The minimum direct gap of ZnGeP2 (I-42d) is to be brought to 1.14 eV, with a tolerance of 0.01 eV, by varying the shear strain between [100] and [001]. All values are obtained from PBEsol calculations in VASP. The settings at which a calculation may be performed are restricted to 0, +1.12, +2.25 and +3.38 %.

A first run is made at 0 %, and a value of 1.25 eV is obtained. The value from the first run, made at a limiting setting, is too high. The search is thus confined to one side, and +2.25 % is tried next, giving 1.19 eV.

If the last two points are joined by a straight line, the target is met at roughly +4.1 %. At +3.38 %, the nearest setting that can be used, the result is 1.14 eV. This is within the tolerance, and the search is ended.

All runs described above are listed below in the order in which they were carried out.

| strain (%) | minimum direct gap (eV) |
|---|---|
| 0 | 1.25 |
| 2.25 | 1.19 |
| 3.38 | 1.14 |